### Finding the strain along [0001] under uniaxial stress that gives Ga3AlAs4 (P3m1) a chosen density

For Ga3AlAs4 (P3m1), the density should reach 4.858 g/cm³, within 0.005 g/cm³. The task is to find the strain along [0001] under uniaxial stress at which this happens. Each run is a PBEsol calculation in GPAW 26.7.0. Results can be computed for -1.5, -0.75, 0, +0.75 and +1.5 %, but not for any other setting.

A first run is made at 0 %. It gives 4.836 g/cm³. So far the result is too low. Since stretching a crystal usually lowers its density, the next setting should be -0.75 %. The run with -0.75 % gives 4.858 g/cm³. This result is within the tolerance of the target. The search ends here.